### A computational search of crystals that contain gallium for a specified formation energy

Using r2SCAN in VASP, we calculate the formation energy of 12 crystals that contain gallium in sequence until one reaches −0.6310 eV/atom within 0.1000 eV/atom.

For all candidates, the mean atomic mass is available beforehand:

| candidate | structure | mean atomic mass (u) |
|---|---|---|
| AlGaInN3 | I4mm | 42 |
| ScGa2In3N6 | C2/m | 51 |
| GaPd5P | P4/mmm | 90 |
| MgGa2O4 | spinel | 33 |
| Al3GaO6 | R3 | 25 |
| AlGa4P5 | Imm2 | 46 |
| Ga4PN3 | Cm | 44 |
| MgAlGaO4 | R3m | 26 |
| Sc4GaIn3N8 | Pm | 44 |
| SrCaTaGaO6 | I-4 | 47 |
| AlGaIn2Sb3As | Amm2 | 96 |
| GaAgTe2 | F-43m | 108 |

Guided by earlier results for crystals that contain gallium, in which the formation energy is mostly higher where the mean atomic mass is higher, the search proceeds accordingly.

1. The search begins with Al3GaO6. Its calculated formation energy is −3.0489 eV/atom.
2. The result falls short of the target. We turn to AlGaIn2Sb3As, whose mean atomic mass is higher at 96 u, and obtain −0.2695 eV/atom.
3. A linear estimate from the last two results places the target near a mean atomic mass of 87 u. The closest remaining candidate, GaPd5P at 90 u, yields −0.5866 eV/atom.

After three runs, this crystal is identified as the one sought.